### How thickness of a film with (101) faces controls the minimum direct gap of HfO2 (P4_2/nmc)

Calculations in SIESTA with LDA are used here. They should find the thickness of a film with (101) faces at which HfO2 (P4_2/nmc) reaches a minimum direct gap of 4.23 eV, within 0.01 eV. The geometry was not relaxed here. That step used HSE06 beforehand. We may pick from 5.8, 8.8, 11.7 and 14.6 Å. No other setting can be run.

Run one is at 5.8 Å. It yields 4.32 eV. The first run used the setting at one end of the range. Its result was too high. Only settings on one side remain, so 11.7 Å comes next. It gives 4.18 eV. Between 5.8 Å and 11.7 Å the target is crossed. So the next run is at 8.8 Å. It gives 4.22 eV. Close enough. The target of 4.23 eV is reached, and the search ends after three runs.